The task is to find the strain along [010] under uniaxial stress at which PdPt5SiGe2 (Amm2) has a density of 14.928 g/cm³, within 0.006 g/cm³, using PET-OMat-S calculations in UPET. Runs are possible at -1.5, 0, +1.5 and +3 %, and at no other settings.

The search opens at 0 %, with a result of 14.967 g/cm³. It is well established that stretching a crystal usually lowers its density. Given that the current value is too high, +3 % is the natural next choice, and it yields 14.885 g/cm³. Drawing a straight line through the last two results points to roughly +1.4 %. The closest setting on offer, +1.5 %, yields 14.926 g/cm³. Close enough: the search is complete.